The question addressed here is which biaxial strain in the (0001) plane gives Ir3WO8 (R-3) a mean nearest-neighbour distance of 2.0068 Å, to within 0.0020 Å. Runs are carried out with PBEsol in VASP. Runs may be carried out at -1.2, 0, +1.2 and +2.4 %, and at no other settings.

Starting at +1.2 % yields 1.9970 Å. The value so far is too low. Since stretching a crystal usually moves its atoms apart, the next setting lies on the side this indicates, and +2.4 % gives 2.0078 Å. This falls within tolerance, so the search is complete after two runs. By interpolation between the calculated points, the value would equal 2.0068 Å at roughly +2.29 %.